The task is to find, among 15 crystals that contain silver, one whose density is 5.60 g/cm³ within 0.20 g/cm³. Calculations use PBEsol in GPAW, one crystal at a time. The mean atomic mass of each candidate is already known:

```
candidate              mean atomic mass (u)
Ag2Sb (R-3m)                          112.5
AgBi2 (I4/mmm)                        175.3
Ag2S (Cmcm)                            82.6
LaAg (CsCl type)                      123.4
CaAgAs (P6_3/mmc)                      74.3
CsKAg2O2 (Immm)                        70.0
LiZnAg2 (P4/mmm)                       72.0
CoAg3 (Pmm2)                           95.6
Ag3As (Cu3Au type)                     99.6
AlAgTeSe (I2_12_12_1)                  85.4
AgSe (zinc blende)                     93.4
GaAg2BTeSe3 (P1)                       82.6
CdAg7 (Cmmm)                          108.4
Ti5Ag3 (Amm2)                          70.4
Al9CuAg2 (P4/mmm)                      43.5
```

Guide for crystals that contain silver, from earlier results: a higher mean atomic mass mostly comes with a higher density. The search starts with Ag2Sb, which gives 9.40 g/cm³. That is too high, so a crystal with a lower mean atomic mass is next: CsKAg2O2, at 70.0 u. It gives 4.80 g/cm³. On a straight line through the last two points, the target lies near a mean atomic mass of 77.4 u. CaAgAs (74.3 u) is nearest and yields 5.67 g/cm³. This is the crystal the search was for, and no further candidate is checked.